Using VASP with PBE, the formation energy is calculated for one of 9 crystals that contain strontium after another, until one comes within 0.10 eV/atom of -2.62 eV/atom.

Earlier calculations already give the volume per atom for every candidate, as listed here.

```
candidate	structure	volume per atom (Å³)
Sr4SO3	Pm-3m	20.68
SrFe3Sn6	Cmcm	22.14
SrLiLaSn3O9	P3m1	13.71
SrTi2SnSe6	P4/mmm	25.15
SrLiN	P4_2/mmc	18.29
Sr2TiSnO6	Fm-3m	13.06
SrCa3Mg8	P3m1	29.05
SrTaRu2Si2	P4mm	20.16
SrLuGaO4	I4mm	12.62
```

As a guide, earlier results show that crystals that contain strontium with a larger volume per atom mostly have a higher formation energy.

The first crystal calculated is SrTi2SnSe6. Its formation energy is -0.89 eV/atom. That is above the target. Next comes SrLiN, with a smaller volume per atom of 18.29 Å³, and it gives -0.52 eV/atom. Against the rule of thumb, SrLiN ends up further from the target. Clearly the volume per atom is not the only thing that matters here, so the search continues. To bring the value down, a crystal with a smaller volume per atom is needed. SrLuGaO4, with a volume per atom of 12.62 Å³, gives -2.65 eV/atom. So this is the crystal in question, and the search stops after three runs.